**The volume per atom we want: a search through crystals that contain indium**

You want to know which of 10 crystals that contain indium comes to a volume per atom of 15.049 Å³, give or take 0.700 Å³. I work through them one at a time with SevenNet-l3i5 in SevenNet.

Each candidate's mean atomic mass, already known beforehand, is in the table below.

| candidate | mean atomic mass (u) |
|---|---|
| In2Ge2O7 (C2/m) | 44.26 |
| GaIn5Sb5P (Cm) | 106.97 |
| Al2GaInN4 (I-4) | 36.82 |
| AlGaIn2N4 (Pm) | 47.80 |
| KInS2 (R-3m) | 54.51 |
| In2Ag2S3O (Pm) | 69.69 |
| Y4In3Cu (Im-3m) | 95.45 |
| Y2ScAlInN5 (Imm2) | 43.46 |
| InTlSe2 (I4/mcm) | 119.29 |
| YSc2In2N5 (Cmmm) | 47.85 |

For crystals that contain indium, earlier results show the mean atomic mass and the volume per atom mostly rising together. I use this to pick the next candidate.

1. First comes Y4In3Cu. Its volume per atom is 25.758 Å³.
2. Since the result lies above the target, I pick YSc2In2N5, whose mean atomic mass is lower at 47.85 u. It gives 12.861 Å³.
3. From the last two results, a straight line gives about 55.93 u for the mean atomic mass. I take KInS2 (54.51 u), the nearest candidate left, and get 24.592 Å³.

After three runs, the search ends without a match. The results so far and the rule behind the search point to a crystal with a mean atomic mass between 47.85 u and 54.51 u, but none of the untried candidates lies in that range. The closest value comes from YSc2In2N5, at 12.861 Å³.